Finding a target transverse speed of sound among crystals that contain titanium

The task is to find, among 13 crystals that contain titanium, one with a transverse speed of sound of 2.9 km/s, within 0.1 km/s. Candidates are calculated one by one with HSE06 in the unnamed plane-wave code.

The mean atomic mass is known for all of them. It is listed below.

```
candidate    structure  mean atomic mass (u)
TiAlWC           P-3m1                 67.67
Ti2Co3Ir3         R-3m                106.15
Ti4NiPt3Ge4      P-43m                 93.83
HfTi3CN3         Pm-3m                 47.02
TiAlAg2         P4/mmm                 72.65
TiAl5Rh         P4/mmm                 40.81
HfTiAl4          F-43m                 55.71
Ti3TaCu2        P4/mmm                 75.27
TiAl            P4/mmm                 37.42
Ti2Zn         P6_3/mmc                 53.70
Ti2Co3PtIr2       C2/m                106.51
TiAlCu2         P4/mmm                 50.49
Ti7NbC4            R3m                 39.67
```

Earlier results for crystals that contain titanium show a trend. Those with a higher mean atomic mass mostly have a lower transverse speed of sound. This guides the choice.

The search begins with TiAlAg2, whose transverse speed of sound is 2.4 km/s. Since the result is too low, the next candidate has a lower mean atomic mass. This is Ti2Zn, with 53.70 u. Its result: 2.9 km/s. The result is within the tolerance. The search ends with this crystal.